For AlInAsP (Pmm2) we search for the strain along [100] under uniaxial stress that gives a band gap of 0.90 eV within 0.01 eV. Each run is a PBEsol calculation in VASP 6.6.1. Only -2, -1, 0, +1 and +2 % are available as settings for a run.

We start at +2 % and get 1.09 eV. The first run sat at one end of the available range and came out too high, so only settings on one side remain. The next run uses +1 % and gives 1.06 eV. Right direction, too small a step. So we continue to 0 % and get 1.03 eV.

We moved in the right direction, just not far enough. The next run is at −1 %, further on, and gives 0.98 eV. Fitting a straight line to the last two runs gives an estimate of about −2.6 %. We take −2 %, as close as we can get, and obtain 0.90 eV. The result lies within the tolerance, and we stop the search at this point.